Using VASP with r2SCAN, we search for the biaxial strain in the (11-20) plane that brings the mean nearest-neighbour distance of Au5Sn (R32) to 2.87 Å within 0.01 Å. The accessible settings are restricted to -4.5, -3, -1.5 and 0 %.

The search begins at 0 %, with a result of 2.93 Å. The value obtained so far is too high. It is known that stretching a crystal usually moves its atoms apart, so the search moves to -3 % and obtains 2.87 Å. This lies within the tolerance, and the search ends after two runs.